The target is a mean nearest-neighbour distance of 2.39 Å for Al2Co (Cmmm), within 0.01 Å. We calculate with LDA in Quantum ESPRESSO to locate the pressure that gives it. Runs are available at 0, 5, 10 and 15 GPa and at no other setting.

We start at 0 GPa and obtain 2.45 Å. With the value too high, the study turns to the side that the physics favours, because pressure usually brings the atoms closer together. It runs 10 GPa and obtains 2.41 Å.

A straight line through the two latest points meets the target near 15.0 GPa. At 15 GPa, the closest available setting, we obtain 2.39 Å. The result lies within the tolerance, which ends the search after three runs.